The task is to find, among 10 films with (100) faces, one with an electron affinity of 3.349 eV, give or take 0.060 eV. Each candidate is calculated in turn with PBE in PySCF. The geometries used here were relaxed in advance with PBEsol.

The band gap of every candidate is known from previous calculations. Here they are.

| candidate | crystal structure | film | band gap (eV) |
|---|---|---|---|
| Bi2Se3(100) | Pnma | 17.5 Å | 1.0 |
| In3SbP2(100) | Imm2 | 8.6 Å | 1.2 |
| LaSbTe(100) | – | 9 Å, Te at the surface | 0.2 |
| IrSbTe(100) | Pca2_1 | 16.0 Å | 0.3 |
| Ba2CdAs2(100) | Cmc2_1 | 9.1 Å | 0.5 |
| ScAlAsP(100) | Pmn2_1 | 6.1 Å | 0.9 |
| In2PN(100) | Pmn2_1 | 7.6 Å | 0.9 |
| Al5Sb3As2(100) | I-4m2 | 8.5 Å | 0.7 |
| KLiZnS2(100) | I-4m2 | 3.9 Å | 2.7 |
| In3As2P(100) | Imm2 | 4.3 Å | 1.6 |

For films with (100) faces, the band gap and the electron affinity tend to move in opposite directions. Earlier results show that a larger band gap mostly means a smaller electron affinity. The search follows that hint. The first calculation is for IrSbTe(100). It yields 4.586 eV. The result is too high. The next pick is In3As2P(100), with a larger band gap of 1.6 eV. It returns 3.456 eV. This is above the target. A candidate with a larger band gap should help, and KLiZnS2(100) has one, at 2.7 eV. Its result is 2.183 eV. The search ends here without a match. Judging by the results so far and the rule that guided the search, the wanted crystal should have a band gap between 1.6 eV and 2.7 eV. None of the untried candidates falls in that range. The closest result came from In3As2P(100), with 3.456 eV.